Which of 12 crystals of space group P-6m2 has a mean nearest-neighbour distance of 1.9125 Å, within 0.0500 Å? We calculate the mean nearest-neighbour distance for one candidate at a time, with PBE in VASP.

Known mean atomic masses of the candidates:

```
candidate  mean atomic mass (u)
LaBe2N2Cl                 36.73
LuGaIn2O6                 57.03
Al6NiCu                   35.52
TiTaCu2                   88.98
MgPb3                    161.48
BaCaV2O6                  37.53
CaMg4Ta                   53.04
ScGaIn2O6                 44.03
Be2GaN2Cl                 25.20
KMgCO3F                   20.34
Nb3VN4                    48.21
Tl3BrCl2                 127.32
```

For crystals of space group P-6m2, earlier results link a higher mean atomic mass mostly to a larger mean nearest-neighbour distance. The next candidate is chosen accordingly.

1. Run 1, KMgCO3F: 1.6910 Å.
2. The result is below the target, so the next candidate has a higher mean atomic mass. BaCaV2O6, at 37.53 u, gives 2.1203 Å.
3. A linear estimate from the last two results places the target near a mean atomic mass of 29.21 u. The closest remaining candidate is Be2GaN2Cl, at 25.20 u, which gives 1.9153 Å.

This crystal is therefore the one looked for. Search complete after three runs.